Using r2SCAN in the unnamed code, we calculate the density of 14 crystals of space group I4/mmm one at a time until one reaches 4.78 g/cm³, within 0.40 g/cm³. We start from the mean atomic mass of the candidates, which is known and listed here.

```
candidate     mean atomic mass (u)
InAg4Sn2Sb                  113.19
VPb2O4                       75.62
LaNi2Ge2                     80.31
Na2La2Zr3O10                 44.56
Ba3In2O6                     67.06
As2SeO2                      52.16
NaCuO                        34.18
LiCu2P2                      39.20
Ba2ZrO4                      61.41
SrC2                         37.21
Pt3Rh5                      137.47
LaRh2Si2                     80.18
AuPd3                       129.06
YAg2                        101.55
```

Earlier results for crystals of space group I4/mmm show that those with a higher mean atomic mass mostly have a higher density. This trend guides the choice among the candidates. We begin with LaNi2Ge2, for which the calculation gives 7.70 g/cm³. As the value is too high, the next candidate should have a lower mean atomic mass. For As2SeO2, with 52.16 u, the calculation gives 6.07 g/cm³. Being above the target, this result leads us to LiCu2P2, which has a lower mean atomic mass of 39.20 u. The calculation returns 4.61 g/cm³. Since this result falls within the tolerance, this is the crystal that was sought, found after three runs.